# Finding a crystal with a given minimum direct gap among crystals of three elements

The question here is which of 12 crystals of three elements has a minimum direct gap of 4.48 eV, within 0.20 eV. The minimum direct gap is calculated with PW91 in GPAW, one candidate at a time. The structures used here are not relaxed with the same method. They were relaxed earlier with r2SCAN.

Before the search, we already know the mean atomic mass of each candidate, as listed below.

```
candidate         mean atomic mass (u)
Pb2SO5 (C2/m)                     65.8
ZrGeTe4 (Cmc2_1)                 112.4
Zn2SeS (P3m1)                     60.4
Y3In4N7 (C2/m)                    58.9
MgGeAs2 (Pna2_1)                  61.7
NbAlO4 (P-4m2)                    30.6
SiGeO4 (C222_1)                   27.5
K2SiF6 (Fm-3m)                    24.5
AlNO4 (P3_121)                    17.5
Si14GeC (P-4m2)                   29.9
V2ZnO6 (C2/m)                     29.3
HfSiC2 (P3m1)                     57.6
```

We rely on a trend seen in earlier results for crystals of three elements. Those with a higher mean atomic mass mostly have a smaller minimum direct gap.

First we calculate Pb2SO5, which gives 3.28 eV.

Too low. Moving to a lower mean atomic mass, the search takes HfSiC2, at 57.6 u, which returns 1.37 eV.

The rule of thumb fails for HfSiC2, whose result lies further from the target. So the mean atomic mass is not the only thing that counts. We continue the search. Since the value falls short of the target, K2SiF6 was taken next because of its lower mean atomic mass of 24.5 u. The result is 7.76 eV.

A linear estimate from the last two results points to a mean atomic mass of about 41.5 u. The closest candidate left is NbAlO4, at 30.6 u. It gives 2.23 eV.

From a linear estimate based on the last two results, the target should lie at a mean atomic mass of roughly 28.1 u. We take SiGeO4, whose mean atomic mass of 27.5 u is nearest, and get 4.50 eV.

The search therefore ends with this crystal.